We want the thickness of a film with (100) faces that brings the net spin moment per atom of Co2C (Pnnm) to 0.407 μB, give or take 0.010 μB. Calculations with r2SCAN, run in VASP 6.6.1, are used to find it. The crystal structures had been relaxed beforehand with PBEsol. We can run at 4.3, 6.5, 8.6 and 10.8 Å and at no other settings.

Starting at 4.3 Å, the result is 0.640 μB.
As the opening run used the end-most setting and the result was too high, the search can only go one way from here. 8.6 Å gave 0.412 μB.
That is near enough to 0.407 μB. Search finished after two runs.